For Ge3N4 (P6_3/m), the minimum direct gap depends on biaxial strain in the (0001) plane. The aim is a value of 3.734 eV, within 0.040 eV. The calculations are done with PBE0@PBE in GPAW. A separate method was used for the structures. They were relaxed with PBE first. The settings at which a calculation may be performed are restricted to -1, 0, +1 and +2 %.

At 0 %, the first run yields 4.014 eV.

The value is too high. With one run, the direction is open. A second run at +1 % yields 3.757 eV. The target is 3.734 eV, and this is within the tolerance. We stop here.